**The mean nearest-neighbour distance of SrS (rock salt) as a function of share of S replaced by Se**

Calculations with PBEsol in VASP 6.6.1 serve to find the share of S replaced by Se that brings the mean nearest-neighbour distance of SrS (rock salt) to 3.0899 Å, to within 0.0050 Å. Calculations are available only at 0, 25, 50, 75 and 100 %, so the answer must be chosen from these settings.

The search begins at 25 % with a value of 3.0186 Å. With the value below the target and no slope available from one run, a second run is made at 0 %, giving 2.9883 Å. A linear estimate places the target at about 84 %. At 75 %, the nearest available setting, the result is 3.0753 Å. As the previous step helped but did not suffice, the setting is moved on to 100 %. The result is 3.1022 Å. The search ends without a match. Neighbouring settings 75 % and 100 % give results on either side of 3.0899 Å, neither within the tolerance. Of the two, 100 % comes closest with 3.1022 Å. Interpolating linearly between them gives about 89 % for the target.